Here the question is which of 12 crystals of space group Cmcm reaches a volume per atom of 12.9 Å³, within 0.3 Å³. The candidates are calculated with PBE+U in VASP 6.6.1, one at a time.

The following table lists the candidates together with their mean atomic mass, which is already known.

```
candidate   mean atomic mass (u)
Na4VCuO5                      26
MnGaF5                        31
CsLiMnO3                      40
NiAgAsO4                      44
MnGa3Fe2O9                    35
EuNi5AsP2                     65
GdY2GaNi3                     83
Li2Gd2Si3                     59
Ga2InFe3O9                    38
Rb3CrNiO4                     48
CsHfCoF7                      50
VTl3F8                        68
```

Among crystals of space group Cmcm, earlier results show a general pattern: where the mean atomic mass is higher, the volume per atom is mostly larger as well. This helps guide the search.

We begin with MnGaF5. Its volume per atom comes out as 13.6 Å³. This is above the target. A lower mean atomic mass should help. Na4VCuO5 has a mean atomic mass of 26 u, and its result is 13.0 Å³. Since the result lies within the tolerance of the target, this is the crystal we were searching for.